Controlling the density of YScInN3 (I4mm) with the biaxial strain in the (100) plane

Runs with r2SCAN in the unnamed code were used to locate the biaxial strain in the (100) plane at which the density of YScInN3 (I4mm) equals 6.26 g/cm³ to within 0.02 g/cm³. Calculations can only be done at -2, -1, 0, +1 and +2 %.

I started at 0 %, which gives 6.20 g/cm³.

So far the value is too low. The next setting follows from the fact that stretching a crystal usually lowers its density, which points to −2 %. Its result is 6.38 g/cm³.

A straight line through the last two runs reaches the target at about −0.7 %. The nearest available setting is −1 %, which gives 6.29 g/cm³.

Neither −1 % nor 0 % gets within the tolerance of the target value 6.26 g/cm³, although the target lies between their results and no setting lies between them. −1 % is nearer, at 6.29 g/cm³. Linear interpolation between the two gives about −0.7 %.